Screening of crystals that contain oxygen for a wanted density

Which of 11 crystals that contain oxygen has a density of 10.187 g/cm³, within 0.200 g/cm³, is determined with PW91 in SIESTA 5.4.2, the density being calculated for one candidate at a time. Each candidate is listed below with its mean atomic mass, known in advance.

| candidate | mean atomic mass (u) |
|---|---|
| V2O5 (I4/mmm) | 26.0 |
| AlCuO2 (R3m) | 30.6 |
| BaSrZrHfO6 (Pmmm) | 59.1 |
| RbLaCuO3 (Imm2) | 56.0 |
| HfGeSn2O8 (Immm) | 51.4 |
| InCuO2 (R-3m) | 52.6 |
| ScInSi2O7 (C2) | 29.8 |
| HfO2 (Pca2_1) | 70.2 |
| HfTi2Pb3O9 (Pmm2) | 69.3 |
| NbPO5 (P4/nmm) | 29.1 |
| Nb3WO8 (Pmmm) | 49.2 |

Among crystals that contain oxygen, a higher density is mostly seen where the mean atomic mass is higher, according to earlier results. This guides the selection.

A density of 3.906 g/cm³ is obtained for the first candidate, NbPO5. The value lies below the target. The next candidate, HfO2, has a higher mean atomic mass (70.2 u) and yields 10.263 g/cm³. This crystal matches the target of 10.187 g/cm³, and the search is stopped.